To find a crystal among 12 crystals that contain tellurium with an effective hole mass of 2.50 mₑ to within 0.02 mₑ, sequential LDA calculations were carried out in CP2K 2026.2. The crystal structures had been relaxed with PBEsol before these calculations.

The following table lists the candidates together with their minimum direct gap, taken from earlier calculations.

| candidate | minimum direct gap (eV) |
|---|---|
| Mg2Zn3PbTe6 (P3m1) | 1.1 |
| Ge2SnTe2Se (P3m1) | 0.4 |
| ZnCd3Te4 (P3m1) | 0.7 |
| Hg6Pb2Te6SeS (R3m) | 0.7 |
| Zn6Te3Se2S (Pm) | 0.8 |
| Mg2Zn3HgTe6 (P3m1) | 0.5 |
| Mg6Te3Se2S (Pm) | 1.7 |
| Zn6Cd2TeSeS6 (Pm) | 0.4 |
| Pb6Te2SeS3 (P3m1) | 0.7 |
| Ge3TeSeS (Cm) | 0.3 |
| Al7Te10 (R32) | 1.4 |
| Mg2Hg3Te5 (Imm2) | 0.3 |

Among crystals that contain tellurium, a larger minimum direct gap had mostly gone with a larger effective hole mass in earlier results, and this was used to select the next candidate. First, 0.16 mₑ was obtained for ZnCd3Te4. This result was too low, so a crystal with a larger minimum direct gap was taken next: Al7Te10, with 1.4 eV, gave 2.51 mₑ. This crystal was therefore identified as the one sought, and the search ended after two runs.